This search asks at which thickness of a film with (11-20) faces the band gap of Mg4TeSeS2 (P3m1) reaches 3.164 eV, within 0.040 eV. HSE06 calculations in VASP 6.6.1 answer it. The crystal structures come from an earlier relaxation with PBEsol. Runs exist only at the following settings: 4.2, 6.3, 8.4 and 10.5 Å.

The search begins at 8.4 Å, which gives 3.361 eV. The value lies above the target. A single run cannot tell the direction, so we try 4.2 Å next and obtain 3.954 eV. The last step goes the wrong way, so the next run moves to the other side, at 10.5 Å. It gives 3.185 eV. This lies within the tolerance, so the search stops.